**A search of crystals that contain oxygen for a given refractive index**

Among 11 crystals that contain oxygen, one with a refractive index of 2.525, within 0.030, is sought. Calculations use PBE+D3(BJ) in VASP 6.6.1, one candidate per run. Earlier calculations provide the following band gaps for the candidates.

| candidate | band gap (eV) |
|---|---|
| YScO3 (P3m1) | 3.65 |
| LaYI2O2 (Imma) | 3.54 |
| TeO3 (C2/m) | 2.06 |
| Mg3PbO4 (I4mm) | 2.65 |
| MgSn2PbO4 (I4mm) | 1.69 |
| Bi2BrClO2 (Imma) | 2.32 |
| RbHO (P2_1/m) | 3.24 |
| LuScBr2O2 (P4mm) | 3.49 |
| LiBiO2 (P4mm) | 1.51 |
| Li2MgO2 (P-3m1) | 5.24 |
| AlBiO3 (P4mm) | 1.96 |

Among crystals that contain oxygen, a larger band gap has mostly gone with a lower refractive index in earlier results. The search uses this to choose candidates. The first candidate is Li2MgO2, with a refractive index of 1.741. The value is too low. Mg3PbO4, whose band gap is smaller at 2.65 eV, gives 1.973. To raise the value, LiBiO2 (band gap 1.51 eV, so smaller) is tried: 2.573. Linear estimate: band gap near 1.60 eV. The nearest remaining candidate, MgSn2PbO4 at 1.69 eV, gives 2.505. That meets the target within the tolerance. This crystal is the one sought, and the search ends here.